The question is simple to state: what biaxial strain in the (110) plane gives TiH2 (I4/mmm) an in-plane stress of −0.819 GPa, to within 0.050 GPa? Calculations with LDA in GPAW provide the answer. I can only run the calculation at the following settings: -1, -0.5, +0.5 and +1 %.

At +1 % the calculation gives 0.292 GPa. My result is too high at this point. Since more stretching needs more tensile stress, the next setting should be −0.5 %. It gives −0.336 GPa. The direction was right and the step too small. At −1 %, further on, the value is −0.807 GPa. The result is close enough to the target, so I end the search after three runs.